**Setting the density of ZrHf2TiSe6S2 (Cm) by adjustment of the biaxial strain in the (100) plane**

At what biaxial strain in the (100) plane does the density of ZrHf2TiSe6S2 (Cm) come to 6.09 g/cm³, within a tolerance of 0.01 g/cm³? This is settled by calculations at the r2SCAN+D3(BJ) level in VASP. Calculations are, however, available only at -1.5, -0.75, 0, +0.75 and +1.5 %, so the answer must be drawn from these settings alone.

The first run, at 0 %, gives 6.02 g/cm³.
Because stretching a crystal usually lowers its density, a value that is too low indicates which side of the range to explore. The next run, at -0.75 %, yields 6.09 g/cm³.
The target of 6.09 g/cm³ is thereby met to within the tolerance, and the search stops here.